For Si (I-43m), the pressure is varied until the volume per atom equals 22.157 Å³ within 0.030 Å³. Each run is a PBE calculation in VASP 6.6.1. Calculations can be carried out for 0, 0.5, 1, 1.5 and 2 GPa only, and at no other setting.

At 0 GPa, the first result is 22.409 Å³. Value so far: too high. Known behaviour: pressure lowers the volume per atom. Next setting: 1 GPa, result 22.137 Å³.

This satisfies the tolerance, so no further runs are needed. Total: two runs. For reference, interpolating between runs gives about 0.926 GPa for exactly 22.157 Å³.